The task is to find the strain along [1-100] under uniaxial stress that gives Zr2SN2 (P6_3/mmc) a transverse strain of -0.51 %. The result may differ from the target by 0.10 %. Each run uses LDA in the unnamed code. Calculations are available only at -3, -1.5, +1.5 and +3 %.

A first calculation at -1.5 % yields 0.52 %. The current value is too high. From physics, a crystal that is stretched in one direction usually shrinks across it. The search therefore moves to +1.5 %. This run gives -0.50 %. This value is close enough to -0.51 %. The search ends after two runs.